**Finding the biaxial strain in the (110) plane that gives MgIn4HgS8 (F-43m) a chosen effective hole mass**

At which biaxial strain in the (110) plane does the effective hole mass of MgIn4HgS8 (F-43m) come to 1.135 mₑ? The tolerance is 0.010 mₑ. To answer this, I ran GLLB-SC calculations in GPAW. The atomic positions and cells were relaxed with r2SCAN beforehand. The set of possible settings is 0, +1.5, +3 and +4.5 %, and no others can be run.

The first run, at 0 %, gives 1.245 mₑ. A value above the target at the end of the range leaves only one direction open. The run with +3 % comes next and gives 1.050 mₑ. Following a straight line through the last two points, the target lies near +1.7 %. The next run is therefore at +1.5 %. It gives 1.131 mₑ. This is within the tolerance. The search is complete.